## Pressure as a means of setting the mean nearest-neighbour distance of AlGa2InSb4 (Pmm2)

The aim is to find the pressure that brings the mean nearest-neighbour distance of AlGa2InSb4 (Pmm2) to 2.656 Å with a tolerance of 0.004 Å. Calculations are carried out at the r2SCAN level in VASP 6.6.1. The settings considered here are limited to 0, 2, 4 and 6 GPa.

An initial run at 0 GPa yields 2.690 Å.

The present value is too high. Because pressure usually brings the atoms closer together, the appropriate next setting is 4 GPa, and this yields 2.630 Å.

A linear estimate based on the last two runs places the target near 2.3 GPa. The closest setting available is 2 GPa, which yields 2.658 Å.

This value meets the target within the tolerance, and no further calculations are required.